Among 9 crystals that contain aluminium, we look for one with an elastic constant C13 of 45.1 GPa, to within 3.0 GPa. Candidates are calculated one after another with PBEsol in VASP.

Before the search, the volume per atom of each candidate is known from previous calculations, as listed below.

```
candidate,structure,volume per atom (Å³)
AlInCu2Se4,P-3m1,23.8
AlIn4P5,I-4m2,24.3
AlGa2Sb2P,I-4m2,25.8
HfAl,P4/mmm,18.3
Sc2AlInN4,R3m,10.8
Ta2Al3Pt,R-3m,15.3
AlGaO3,R3m,9.6
Al5As2P3,I-4m2,21.4
ZnAl2SiAs4,I-42m,22.2
```

The choice of candidate rests on a trend from earlier results for crystals that contain aluminium. Those with a larger volume per atom mostly show a lower elastic constant C13.

The calculation for HfAl, the first candidate, gives 88.0 GPa.

The result is too high. With a larger volume per atom of 25.8 Å³, AlGa2Sb2P is next and gives 44.0 GPa.

This crystal is the one sought, and the search ends.